The question is which of 8 crystals of space group R-3 that contain oxygen has a Debye temperature of 253.9 K, within 8.0 K. I calculated the Debye temperature one candidate at a time with MACE-MPA-0 in MACE. Here is the volume per atom for each candidate, taken from earlier calculations:

```
candidate   volume per atom (Å³)
GePbB2O6                   11.36
SnPbB2O6                   12.55
Li2NbSbO6                  11.00
SiPbB2O6                   10.61
ZrCoO3                     12.08
Li16Nb2P8O                 16.05
Pr2TiAlO6                  11.62
SnPbBi2O6                  17.08
```

In earlier results for crystals of space group R-3 that contain oxygen, the ones with a larger volume per atom mostly had a lower Debye temperature, which is what I used here. For Pr2TiAlO6, my first candidate, the Debye temperature is 314.9 K. This is too high, so a crystal with a larger volume per atom is next: SnPbB2O6, with 12.55 Å³. It gives 403.2 K. That result for SnPbB2O6 goes against the trend, so the volume per atom alone doesn't decide it. I continued from this point. With the value too high, the next candidate is Li16Nb2P8O, with a larger volume per atom (16.05 Å³). It yields 486.8 K. That result for Li16Nb2P8O goes against the trend, so the volume per atom alone doesn't decide it. I continued from this point. Since the value is too high, the next choice is SnPbBi2O6, whose volume per atom is larger at 17.08 Å³. The result is 249.1 K. So this crystal is the answer, after four runs.